We looked for the strain along [010] under uniaxial stress that brings the effective hole mass of CsCu2Br3 (Cmcm) to 2.01 mₑ, with a tolerance of 0.01 mₑ, using r2SCAN in VASP. The runs were limited to -1, -0.5, 0, +0.5 and +1 %, so no other settings were available to us.

We started at 0 % and got 2.06 mₑ. Since this is too high and we do not yet know which way the value changes, we also ran −1 %, which gives 2.01 mₑ. We stopped here, since this result is within the tolerance. In total the search took two runs.